The task is to find the uniaxial strain along z at which MgTe (wurtzite) has an energy above the undeformed crystal of 1.0 meV/atom, to within 0.2 meV/atom. Calculations with LDA, run in the unnamed plane-wave code, are used for this. Runs can be carried out at +0.6, +1.2, +1.8 and +2.4 %, and at no other setting.

A first calculation at +0.6 % gives 0.2 meV/atom. Result so far: too low. Physical basis for the next step: the energy rises as the crystal is deformed further. Next setting: +1.8 %, giving 1.9 meV/atom. With the target enclosed by the runs at +0.6 % and +1.8 %, we run at +1.2 %, which lies between them, and obtain 0.9 meV/atom. The target is reached within the tolerance after three runs, and the search ends here.